# Searching among crystals with the cubic perovskite structure for a set value of transverse speed of sound

We look for a crystal among 11 crystals with the cubic perovskite structure whose transverse speed of sound is 4.39 km/s, to within 0.06 km/s. Each candidate is calculated in turn, using LAK in VASP 6.6.1.

The table below gives the volume per atom of each candidate, taken from earlier calculations.

```
candidate  volume per atom (Å³)
LiSrH3                   11.125
BaSnO3                   14.464
SrHfO3                   14.065
SrHfS3                   24.764
TiGeO3                   11.870
SnPbO3                   13.766
HfPbO3                   14.258
SrTiO3                   12.258
KTaO3                    12.924
SrZrO3                   14.559
SrHfSe3                  28.676
```

For crystals with the cubic perovskite structure, earlier results link the volume per atom and the transverse speed of sound. Where the volume per atom is larger, the transverse speed of sound is mostly lower. This guides the selection.

The search begins with HfPbO3, which gives a transverse speed of sound of 3.07 km/s.

The value is below the target. The next candidate needs a smaller volume per atom. TiGeO3 has 11.870 Å³ and gives 4.39 km/s.

This matches the target of 4.39 km/s within the tolerance. It is the crystal that was sought.